## Control of the lattice parameter a of AlN (P4_2/mnm) by the share of Al replaced by Sc

The lattice parameter a of AlN (P4_2/mnm) should reach 5.7052 Å, within 0.0200 Å. The share of Al replaced by Sc needed for this is found from r2SCAN calculations in the unnamed code. Calculations are available only at the following settings: 0, 25, 50, 75 and 100 %.

The run at 100 % comes first and gives 5.7546 Å. Because the first setting lay at the limit of the range and the value came out too high, only one side is left to search. The run at 50 % gives 5.5994 Å. A straight line through the two latest runs gives about 84 %. Rounded to the nearest setting, 75 %, the run yields 5.7034 Å. The value falls inside the tolerance around the target, 5.7052 Å, and the search ends.

The complete sequence of runs is summarised below.

```json
[
  {"share replaced (%)": 100, "a (Å)": 5.7546},
  {"share replaced (%)": 50, "a (Å)": 5.5994},
  {"share replaced (%)": 75, "a (Å)": 5.7034}
]
```